### Which biaxial strain in the (001) plane sets the mean nearest-neighbour distance of SiGe2SnO8 (Cmm2) to a given value

The aim is the biaxial strain in the (001) plane at which SiGe2SnO8 (Cmm2) has a mean nearest-neighbour distance of 1.8721 Å (tolerance 0.0010 Å). Runs were done with PBE in VASP. Only -2, -1, 0, +1 and +2 % can be run, and nothing in between.

A first run at -1 % yields 1.8602 Å.

The value so far is too low. Since stretching a crystal usually moves its atoms apart, the next setting to try is 0 %, which gives 1.8681 Å.

Continuing in the same direction to +1 % gives 1.8720 Å.

That is close enough to 1.8721 Å to be within the tolerance, so no further runs are needed.